Here it is shown how one of 10 crystals that contain cadmium can be found with a minimum direct gap within 0.1 eV of 1.1 eV. Each calculation is made with GLLB-SC in GPAW and covers a single candidate. The structures were not relaxed in these calculations. They had already been relaxed with PBE.

The following table lists the mean atomic mass of each candidate, which is already known.

```
candidate          mean atomic mass (u)
CdPbTeSe (R3m)                   131.55
ZnCdTe2 (P-4m2)                  108.25
Zn3CdHg2Se6 (Cm)                  98.63
ZnCd2TeSe2 (P3m1)                 95.96
ZnCd3Se4 (Cm)                     89.81
CdPbSeS (R3m)                    107.66
CdS (zinc blende)                 72.23
Zn2CdO3 (Cm)                      48.53
Zn2CdS3 (Imm2)                    56.56
CdS (P6_3mc)                      72.23
```

From earlier results it is known that, for crystals that contain cadmium, the minimum direct gap is mostly smaller when the mean atomic mass is higher. This rule, which is limited to crystals that contain cadmium, is followed here.

First, ZnCd3Se4 is calculated, and a value of 1.4 eV is found. This result is too high, so a crystal with a higher mean atomic mass is chosen next: Zn3CdHg2Se6, whose mean atomic mass is 98.63 u. It gives 0.6 eV. By a linear estimate through the last two points, a mean atomic mass of about 93.12 u would be needed. Of the candidates not yet calculated, ZnCd2TeSe2 comes nearest, at 95.96 u, and its result is 1.1 eV. This result lies within the tolerance, and the search among the crystals is stopped here after three runs.